The aim is to find the share of W replaced by Nb at which the mean nearest-neighbour distance of WMoSe2S2 (P-6m2) reaches 2.4857 Å, within 0.0010 Å. Calculations with rev-vdW-DF2 in VASP answer this. Calculations could be carried out at 0, 33.3, 66.7 and 100 % and at no other settings.

At 0 %, the calculation yields 2.4779 Å. Since the first setting lies at one end of the range, a result that is too low leaves only one side open. The search moves to 66.7 %. This run gives 2.4859 Å. This is close enough to the target value of 2.4857 Å. The search therefore ends.